Question: which of 12 crystals of space group Cm that contain nitrogen reaches a mean nearest-neighbour distance of 2.018 Å, within 0.020 Å? Candidates are taken one by one and calculated with r2SCAN in VASP 6.6.1. Below, the candidates are listed with their known mean atomic masses.

| candidate | mean atomic mass (u) |
|---|---|
| Ta2Nb3N5 | 71.07 |
| Zr3Hf3N4O6 | 60.07 |
| AlGa2In3N6 | 49.58 |
| TaW3C2N2 | 98.06 |
| Zr3NbW2N6 | 68.19 |
| CrFeCo2N4 | 35.22 |
| TaNb3N4 | 64.46 |
| TaW2N3 | 98.44 |
| Y3Sc2InN6 | 46.29 |
| Ga6AsN5 | 46.94 |
| SiGeN2O | 28.95 |
| Ga4AsN3 | 49.48 |

Among crystals of space group Cm that contain nitrogen, a higher mean atomic mass has mostly gone with a larger mean nearest-neighbour distance in earlier results. The search uses this to pick candidates.

First calculated: TaW2N3, giving 2.191 Å.

The result is too high. We move to a crystal with a lower mean atomic mass, Ta2Nb3N5 (71.07 u), which gives 2.224 Å.

Against expectation, the result for Ta2Nb3N5 is further off. So more than the mean atomic mass matters, and we keep searching. Since the value lies above the target, we take Ga6AsN5, whose mean atomic mass is lower at 46.94 u. Its result is 1.996 Å.

From the last two results, a straight line meets the target at a mean atomic mass of roughly 49.27 u. Among those left, Ga4AsN3 is nearest with 49.48 u, and its result is 2.027 Å.

This crystal is the one that was looked for, so the search stops here.